# What biaxial strain in the (001) plane gives CdSn2O5 (Cmcm) the minimum direct gap we want?

We want the biaxial strain in the (001) plane at which CdSn2O5 (Cmcm) has a minimum direct gap of 1.065 eV, to within 0.020 eV, and we find it with PBE calculations in Quantum ESPRESSO 7.5. The choice is limited to the settings that can actually be calculated, namely -4.5, -3, -1.5 and 0 %.

To begin with, a run at 0 % gives 0.568 eV. The opening run sat at one end of the range of settings, and its value was too low. With only one direction left to explore, we move to -3 %, which produces 0.895 eV. A straight line through the last two runs reaches the target at about -4.6 %. The nearest available setting is -4.5 %, which gives 1.060 eV. This is close enough to the target of 1.065 eV, and the search stops.